The density of Si3Ge4Sn3 (R3m) versus the biaxial strain in the (11-20) plane, and where it meets the target

The question is at which biaxial strain in the (11-20) plane the density of Si3Ge4Sn3 (R3m) reaches 4.513 g/cm³, within 0.009 g/cm³. I answered it with calculations using vdW-DF-C09 in SIESTA. Settings other than 0, +1, +2 and +3 % could not be run, so only those values are covered.

A first run at 0 % yields 4.689 g/cm³.

Given that stretching a crystal usually lowers its density and that the result is too high, +2 % is next. That run returned 4.571 g/cm³.

Based on a straight line through the previous two runs, about +3.0 % should do it. Running at +3 %, the nearest option, gives 4.511 g/cm³.

Close enough: the result is within tolerance, and three runs were needed in total.